## Tuning the lattice parameter a of LaNi5 (P6/mmm) by pressure

The lattice parameter a of LaNi5 (P6/mmm) should reach 4.87 Å within 0.01 Å. The pressure is varied to find the point. Method: PBEsol, program: VASP 6.6.1. The choice is limited to 0, 4, 8 and 16 GPa. Runs at other settings are not possible.

Starting point: 16 GPa. Result: 4.77 Å. The result is too low. From physics, pressure usually shortens the lattice parameters. That points to 8 GPa as the next setting. 8 GPa gives 4.83 Å. Drawing a straight line through the two latest runs points to about 2.7 GPa. So the next run is at 4 GPa, which gives 4.87 Å. This lies within the tolerance. The search ends.